### The biaxial strain in the (0001) plane required for a prescribed volume per atom in CdZnS2 (P3m1)

The aim is to find the biaxial strain in the (0001) plane at which the volume per atom of CdZnS2 (P3m1) equals 23.52 Å³ to within 0.07 Å³. I use PBE calculations carried out with VASP. The settings available to me were 0, +1.5, +3 and +4.5 %, and I have no results in between.

I begin at 0 %, where I find 23.05 Å³. At this point my result was too low. It is known that stretching a crystal usually gives it more volume, so the next setting I chose was +3 %, and it yielded 23.97 Å³.

A straight line through the last two runs reaches the target at about +1.5 %. The nearest available setting is +1.5 %, which gives 23.51 Å³. I reach the target at +1.5 % with 23.51 Å³, after three runs in total.